Let me now determine at which biaxial strain in the (001) plane the volume per atom of Ru2SnPb3O9 (P4/mmm) equals 13.457 Å³ to within 0.040 Å³. I calculate it with PET-OMat-S, running UPET 0.3.1. For this question I work with the settings 0, +1.5, +3 and +4.5 % only, because those are the ones at which a run can be done.

The first run, at 0 %, gives 13.165 Å³. Since the value is too low and stretching a crystal usually gives it more volume, I shift to +1.5 %. The result there is 13.378 Å³. The value moved towards the target without reaching it, so I go further, to +4.5 %. It gives 13.796 Å³. Since the results at +1.5 % and +4.5 % bracket the target, the next run is at +3 %, between them. This gives 13.596 Å³. I end the search without a match. Settings +1.5 % and +3 % bracket 13.457 Å³, yet both miss it by more than the tolerance. I report +1.5 %, the closer one, with 13.378 Å³, and note that linear interpolation puts the target near +2.0 %.